# Target volume per atom of Hg2AsF (P-6m2): search over biaxial strain in the (0001) plane

The biaxial strain in the (0001) plane at which the volume per atom of Hg2AsF (P-6m2) comes to 24.10 Å³, within 0.06 Å³, is sought. Calculations were performed with PET-OMat-S in UPET. No settings other than -1.5, -0.75, 0, +0.75 and +1.5 % were considered in the calculations.

The search is started at 0 %, where 24.67 Å³ is obtained.

The next run used −0.75 %, which gave 24.37 Å³. This setting was chosen on the side indicated by physics, since stretching a crystal usually gives it more volume and the preceding value was too high.

By a linear estimate from the last two runs, the target lies at about −1.42 %. The run is made at the nearest available setting, −1.5 %, and gives 24.09 Å³.

This value lies within the tolerance, so the search was concluded after three runs.